The thickness of a hydrogen-capped film with (001) faces is sought at which the minimum direct gap of Si (diamond) comes to 2.1 eV, within 0.1 eV. The minimum direct gap is calculated with PBE in CP2K. The crystal structures were relaxed beforehand with PBEsol. The admissible settings are 5.4, 10.9, 16.3 and 21.7 Å, and no others.

Run 1 (10.9 Å): 1.2 eV. The value is too low. One run does not give the direction, so a second run follows at 21.7 Å: 0.9 eV.

The last step went the wrong way, so 5.4 Å, on the other side, is next. It gives 2.1 eV. The result lies within the tolerance around the target 2.1 eV. The search stops after three runs.